The aim was a mean nearest-neighbour distance of 2.1431 Å for FeS2 (Pnnm), within 0.0020 Å, by adjusting the pressure. All runs were LDA calculations in GPAW 26.7.0. Bear in mind that the only settings available for runs are 0, 5, 10 and 15 GPa.

Starting at 0 GPa, I obtained 2.1769 Å. So far the value had come out too high. As pressure usually brings the atoms closer together, the sensible next step was 10 GPa, and that run gave 2.1426 Å. That falls within the tolerance, so no further runs were needed. Interpolating between the runs, exactly 2.1431 Å would be reached at about 9.85 GPa.